**Band gap of Sc3InN4 (R-3m) as a function of biaxial strain in the (0001) plane**

The aim here is to find the biaxial strain in the (0001) plane at which Sc3InN4 (R-3m) has a band gap of 0.509 eV, give or take 0.010 eV. Each run uses PBEsol in SIESTA 5.4.2. The available settings are limited to -3, -2, -1 and 0 %.

Run one is at 0 % and comes out at 0.582 eV.

Run one used an extreme setting, and its value was too high. That leaves settings on one side only, and -1 % comes next, giving 0.504 eV. Close enough to 0.509 eV, so no further runs are needed.